# Search among sheets that contain bismuth for a given electron affinity

Target: an electron affinity of 3.78 eV ± 0.02 eV. Candidates: 8 sheets that contain bismuth. Method: PBE+D3, SIESTA, one candidate per run. The table below lists the mean nearest-neighbour distance of each candidate, taken from earlier calculations.

\begin{tabular}{lrr}
\hline
candidate & form & mean nearest-neighbour distance (Å) \\
\hline
Bi2Sb2Te3Se3 & 2 layers & 2.942 \\
LaBiS2O & single layer & 2.540 \\
CdBiClO2 & 2 layers & 2.278 \\
BiBr3 & single layer & 2.917 \\
Bi2S3 & parallel, S over a deeper S & 2.816 \\
Bi2Te2Se & turned 180°, Te over Te & 3.085 \\
BiSbTe3 & 2 layers & 3.099 \\
InBiBr6 & single layer & 2.765 \\
\hline
\end{tabular}

For sheets that contain bismuth, previous results show that the electron affinity is mostly larger where the mean nearest-neighbour distance is larger. The next candidate is chosen with this in mind.

Candidate 1: Bi2Sb2Te3Se3. Result: 4.69 eV. Since the value lies above the target, LaBiS2O is chosen for its smaller mean nearest-neighbour distance of 2.540 Å. Its result is 4.34 eV. Too high. Moving to a smaller mean nearest-neighbour distance, the search takes CdBiClO2, whose mean nearest-neighbour distance is 2.278 Å, and obtains 3.77 eV. This is the crystal that was sought, and the search ends.